The question addressed here is at which share of Cd replaced by Zn the density of BaCd (CsCl type) equals 5.43 g/cm³ to within 0.03 g/cm³. Calculations with PET-OMAD-S in UPET 0.3.1 are used to answer it. The available runs are restricted to the settings 0, 33.3, 66.7 and 100 %.

Starting at 100 %, the calculation returns 5.27 g/cm³. Because the initial run was made at the extreme setting and its value was too low, the search could continue in one direction only. At 66.7 % the value is 5.44 g/cm³. With this result the target of 5.43 g/cm³ is met within the tolerance, and the search ends. From interpolation between the runs, exactly 5.43 g/cm³ corresponds to a setting of about 68.7 %.